# Screening crystals that contain zinc for a target band gap

Among 13 crystals that contain zinc, the search looks for one with a band gap of 1.466 eV, within 0.200 eV. Each candidate is calculated separately with mBJ in VASP 6.6.1. A prior relaxation with PBEsol provided the crystal structures for these calculations. The mean atomic mass of each candidate is already known and is listed below.

```
candidate	structure	mean atomic mass (u)
Mg5ZnSe6	Cmmm	55
HfZn2GeO6	R3	48
ZnHgSe2	P3m1	106
MgZn4O5	I-4	37
Zn4SiGeO8	I-4	35
Mg3ZnSi2O8	R-3m	23
ZnO	zinc blende	41
ZnSnO3	R32	46
Mg2ZnSnO4	I4mm	37
K2ZnS2O6	R-3m	28
MgZn3Hg2S6	Cm	68
ZnPbS2	P3m1	84
Mg3Zn2CdO6	P3m1	34
```

Among crystals that contain zinc, a higher mean atomic mass mostly goes with a smaller band gap, according to earlier results. This guides the choice of candidates. The first candidate is Zn4SiGeO8, with a band gap of 4.379 eV. To lower the result, the search moves to a higher mean atomic mass, choosing ZnPbS2 (84 u). Its result is 1.520 eV. That is within the tolerance, which ends the search with this crystal.